Calculations with PBE in GPAW seek the biaxial strain in the (001) plane at which the minimum direct gap of HfTi3O8 (Cm) equals 2.86 eV, within 0.02 eV. Runs can be made at -2.25, -1.5, -0.75 and 0 % only.

The first run, at 0 %, gives 2.59 eV. A result that is too low at an extreme setting leaves settings on one side only. The search therefore continued with -0.75 %. This run gave 2.76 eV. The last two runs define a straight line. It meets the target at about -1.19 %. The next run is at -1.5 %, the nearest setting. The result is 2.87 eV. The target is reached at -1.5 %, with 2.87 eV.